For CaF2 (Pmc2_1), the thickness of a film with (010) faces was sought at which the electron affinity equals 1.82 eV to within 0.01 eV, using VASP 6.6.1 with r2SCAN. Of all conceivable settings, runs are possible only at 4.2, 8.3, 12.5 and 16.7 Å.

An initial calculation at 8.3 Å resulted in 1.93 eV. The value exceeds the target, and with a single point the direction of change is unknown. A second calculation at 12.5 Å gave 1.85 eV.

This moved towards the target without reaching it. Continuing in the same direction, 16.7 Å gave 1.82 eV. With this result inside the tolerance, the search was concluded after three runs.